Target: minimum optical phonon frequency of 54.4 cm⁻¹, tolerance 3.0 cm⁻¹. Candidates: 10 crystals of space group R3. Method: PET-OMat-S. Program: UPET 0.3.1. Calculations are made one candidate at a time.

The bulk modulus of each candidate, known from earlier calculations, is listed below.

| candidate | bulk modulus (GPa) |
|---|---|
| Ru4SiGe3 | 172.3 |
| TiMn2SnO6 | 141.3 |
| Ge7C5 | 121.5 |
| Co3Ni3Pd | 172.7 |
| Co7NiSi8 | 218.7 |
| Co3NiSi3Ge | 190.4 |
| WGe3Pb3O12 | 26.6 |
| Ir3RuSn4 | 170.8 |
| Sc2FeBiO6 | 143.2 |
| Ca2NbAlS6 | 43.5 |

Selection rule, valid for crystals of space group R3: a higher bulk modulus mostly indicates a higher minimum optical phonon frequency, according to earlier results.

1. The first candidate is Ca2NbAlS6. Its minimum optical phonon frequency is 103.4 cm⁻¹.
2. Above target. Selecting a lower bulk modulus: WGe3Pb3O12, bulk modulus 26.6 GPa, result 54.1 cm⁻¹.

This crystal is the one sought, and the search ends.